The task is to find the pressure at which Ge5C3 (Amm2) has a mean nearest-neighbour distance of 1.894 Å, within 0.005 Å. The calculations use PBE in GPAW. Results can be obtained at 0, 5, 10 and 15 GPa only.

The search starts at 0 GPa. The result is 1.991 Å. So far the value is too high. It is known that pressure usually brings the atoms closer together. This points to 5 GPa as the next setting. The result is 1.961 Å. A straight line through the last two runs reaches the target near 16.2 GPa. The nearest available setting is 15 GPa, which gives 1.897 Å. This meets the target of 1.894 Å. The search took three runs.